Among 13 films with (0001) faces that contain tin, we seek a work function of 4.448 eV, allowing a deviation of 0.020 eV. Calculations with r2SCAN in the unnamed plane-wave code proceed one candidate at a time.

Previous calculations provide the mean nearest-neighbour distance of all candidates, and the following table summarizes them.

| candidate | crystal structure | film | mean nearest-neighbour distance (Å) |
|---|---|---|---|
| Cu2Sn3(0001) | P6_3/mmc | 18.8 Å | 2.63 |
| HfSn2(0001) | – | 13 Å, Sn at the surface | 2.96 |
| Cu3Sn(0001) | P6_3/mmc | 4.3 Å | 2.58 |
| Pt2Sn3(0001) | P6_3/mmc | 19.5 Å | 2.73 |
| MoSiSn(0001) | P3_212 | 4.7 Å | 2.55 |
| AlCu2Sn2(0001) | – | 13 Å, Al at the surface | 2.60 |
| Hf5Sn6Pb4(0001) | – | 13 Å, Pb at the surface | 2.95 |
| Hf5Sn6Sb4(0001) | – | 13 Å, Sb at the surface | 2.95 |
| InCu2Sn2(0001) | – | 13 Å, In at the surface | 2.63 |
| InAuSn(0001) | R-3m | 7.6 Å | 2.84 |
| Mg3Sn(0001) | P6_3/mmc | 5.2 Å | 3.13 |
| Hf5In4Sn6(0001) | – | 13 Å, In at the surface | 2.96 |
| Mg2PtSn(0001) | P6_3/mmc | 16.9 Å | 2.72 |

The choice of the next candidate follows a trend seen in earlier results for films with (0001) faces that contain tin: a larger mean nearest-neighbour distance mostly comes with a smaller work function.

The first candidate is Hf5Sn6Pb4(0001), and its work function comes out as 3.969 eV. We are below the target and move to Pt2Sn3(0001), whose mean nearest-neighbour distance of 2.73 Å is smaller. This gives 3.999 eV. Too low a value calls for a smaller mean nearest-neighbour distance. With 2.55 Å, MoSiSn(0001) fits, and its calculation yields 4.456 eV. Here the result agrees with the target of 4.448 eV, which identifies this crystal as the one sought.